Finding a crystal with the wanted band gap among crystals that contain tin

Using HSE06 in VASP, we go through 11 crystals that contain tin one at a time, looking for a band gap of 5.35 eV within 0.10 eV. The crystal structures had been relaxed beforehand, using PBEsol. Each candidate's mean atomic mass is known in advance, and the table lists it.

```
candidate              mean atomic mass (u)
Ca6GeSnO2 (P4/mmm)                       46
Cs2SnPbBr6 (P4/mmm)                     107
Sn2SbI (P-6m2)                          122
ZnAg2SnS4 (I-4)                          66
Ag2HgSnTe4 (Fmm2)                       131
Si3SnO8 (Cmmm)                           28
CaTi2SnO6 (Pmm2)                         35
InSnBr3 (Pnma)                           95
CsSnI2Cl (Pmmm)                         108
ZnSnP2 (I-42d)                           62
GdAuSn (half-Heusler)                   158
```

Earlier results for crystals that contain tin show that those with a higher mean atomic mass mostly have a smaller band gap. We use this to guide the choice. We begin with Cs2SnPbBr6, which gives 1.32 eV. Too low, so we move to a lower mean atomic mass and try CaTi2SnO6 (35 u), which gives 3.01 eV. The value is too low. Going to a lower mean atomic mass, the next candidate is Si3SnO8 at 28 u, giving 5.36 eV. This is the crystal we were looking for, found after three runs.